Adjusting pressure to reach a target density for Ga2O3 (R-3c)

This section determines the pressure for which the density of Ga2O3 (R-3c) is 6.38 g/cm³ within 0.01 g/cm³. All runs use PBE in ABINIT 10.8.3. Runs are available at 0, 1.5, 3 and 6 GPa and at no intermediate or further settings.

The run at 0 GPa is the first and gives 6.20 g/cm³. It is known that pressure raises the density. With the current value too low, this points to 3 GPa as the next setting. The run gave 6.29 g/cm³. Drawing a straight line through the last two points puts the target near 6.0 GPa. The run at 6 GPa, the nearest available setting, gives 6.38 g/cm³. This meets the target within the tolerance. The search stops here, with three runs made in total.